### Finding the pressure that gives WSi2 (I4/mmm) a target volume per atom

Which pressure brings the volume per atom of WSi2 (I4/mmm) to 12.813 Å³, within 0.040 Å³? The answer is sought with PBEsol in GPAW. Calculations are available only at the following settings: 0, 4, 8, 12 and 16 GPa.

The first run, at 0 GPa, gives 13.413 Å³. The value so far is too high. Since pressure lowers the volume per atom, the next run moves to 4 GPa, which gives 13.192 Å³. From the last two runs, a linear estimate gives about 10.9 GPa. The closest available setting, 12 GPa, yields 12.800 Å³. Here the result meets the tolerance, and the search ends.